## Searching films that contain rhodium for a given maximum atomic spin moment

Which of 16 films that contain rhodium has a maximum atomic spin moment of 3.789 μB, within 0.100 μB? To answer this, the candidates are calculated one at a time with PBE in FLEUR. The geometry of each crystal was relaxed beforehand, using PBEsol.

The following table collects known values. It lists the density of states near the Fermi level of each candidate, as found in earlier calculations.

\begin{tabular}{lrrr}
\hline
candidate & crystal structure & film & DOS within 0.2 eV of the Fermi level (states/eV per atom) \\
\hline
Ni2Cu2Rh(001) & – & 12 Å, Rh at the surface & 1.2 \\
CoRh2Ru(100) & – & 8 Å, Ru at the surface & 1.5 \\
CoNiRh2(100) & – & 8 Å, Ni at the surface & 1.5 \\
Zr2Fe3Rh5(110) & – & 10 Å, Zr at the surface & 1.0 \\
Al2Fe3Rh5(110) & – & 10 Å, Al at the surface & 0.8 \\
FePdRh2(110) & – & 8 Å, Fe at the surface & 1.3 \\
Co2Rh3(0001) & – & 11 Å, Co at the surface & 1.6 \\
Co2PdRh(001) & – & 9 Å, Rh at the surface & 1.2 \\
AlCoRh2(100) & – & 8 Å, Al at the surface & 1.1 \\
FeRh(110) & – & 10 Å, Fe at the surface & 0.9 \\
MnRh2Ge(110) & Heusler & 8.5 Å & 0.6 \\
NiPtRh(0001) & – & 13 Å, Rh at the surface & 1.3 \\
In2Fe3Rh5(110) & – & 10 Å, In at the surface & 0.7 \\
CoRh(11-20) & R-3m & 7.8 Å & 1.5 \\
Mn2Fe3Rh5(110) & – & 10 Å, Mn at the surface & 1.0 \\
V2RhIr(110) & – & 8 Å, Rh at the surface & 1.2 \\
\hline
\end{tabular}

Earlier work on films that contain rhodium gives a rule. A higher density of states near the Fermi level mostly means a smaller maximum atomic spin moment. The search follows this rule.

1. Ni2Cu2Rh(001) is the first candidate. Its maximum atomic spin moment is 0.533 μB.
2. The value is too low. So the search moves to a lower density of states near the Fermi level. The next candidate is MnRh2Ge(110) (0.6 states/eV per atom), which gives 3.828 μB.

This crystal is the one sought. The search took two runs.